Which thickness of a film with (110) faces brings the ionisation energy of AlSb (zinc blende) to 5.123 eV, within 0.010 eV, was established by successive r2SCAN calculations with VASP 6.6.1. Calculations are available only at 4.4, 6.6, 8.8 and 11 Å, so the search is confined to these settings.

The search begins at 11 Å, where the value is 5.087 eV.

With the first run placed at one end of the range of settings and its result too low, the remaining candidates all lay on one side, and the following run, at 8.8 Å, gave 5.118 eV.

This lies within the tolerance, and the search ended there.